To find the biaxial strain in the (001) plane at which Zn7SeS6 (Imm2) attains a mean nearest-neighbour distance of 2.3179 Å, within 0.0004 Å, we performed a series of PBEsol calculations with VASP. Since runs are possible only at -1.5, -1, -0.5 and 0 %, the answer is restricted to these values.

We began at 0 %, where the calculation yields 2.3264 Å.

It is known that stretching a crystal usually moves its atoms apart. As the current result was too high, this pointed to -0.5 % as the next setting, and the run there gave 2.3235 Å.

From a linear estimate through the previous two runs, the target should lie at about -1.47 %. The closest setting that can be used is -1.5 %, and it gives 2.3178 Å.

The result is thus within the tolerance, and the search concluded after three runs in total.